There are 12 crystals that contain boron to choose from, and the goal is a maximum zone-centre phonon frequency without LO shift of 453.06 cm⁻¹ within 30.00 cm⁻¹. Candidates are calculated in turn with MACE-MPA-0 in MACE.

The table lists the mean nearest-neighbour distance for each candidate, as obtained in earlier calculations.

\begin{tabular}{lr}
\hline
candidate & mean nearest-neighbour distance (Å) \\
\hline
LaNdB4C4 (P4/m) & 1.78 \\
ReTcB4 (C2/m) & 1.95 \\
Al2GaBAs4 (Pmm2) & 2.36 \\
BP (zinc blende) & 1.96 \\
FeNi2B3 (C2/m) & 1.95 \\
BaSrLi8B4O12 (Cmmm) & 1.68 \\
B4SbAsP2 (Pmm2) & 2.04 \\
TiB (rock salt) & 2.25 \\
InBSb2 (R3m) & 2.44 \\
AlBSbAs (Pmm2) & 2.26 \\
YAl2BO6 (R32) & 1.70 \\
TaReB (Fmmm) & 2.40 \\
\hline
\end{tabular}

In earlier results for crystals that contain boron, the mean nearest-neighbour distance and the maximum zone-centre phonon frequency without LO shift mostly move in opposite directions. A larger mean nearest-neighbour distance therefore points to a lower maximum zone-centre phonon frequency without LO shift, and that guides the choice. For FeNi2B3, the first candidate, the result is 700.30 cm⁻¹. That is too high, so the next pick has a larger mean nearest-neighbour distance: TiB, with 2.25 Å. It gives 479.18 cm⁻¹. That result is within the tolerance of the target, so this is the crystal the search was after.